### A target in-plane stress for Ga4C (R-3m) and the biaxial strain in the (0001) plane that yields it

This search concerns Ga4C (R-3m). We want its in-plane stress to come to −0.709 GPa, within 0.100 GPa, by choosing the biaxial strain in the (0001) plane. Each setting is calculated with r2SCAN in VASP 6.6.1. Only a fixed set of settings is available. These are -1, -0.5, +0.5 and +1 %.

The first run is at +1 %. It gives 1.259 GPa. The result so far is too high. We know that more stretching needs more tensile stress. So the next run uses −0.5 %. It gives −0.678 GPa. This value is close enough to the target. No further runs are needed.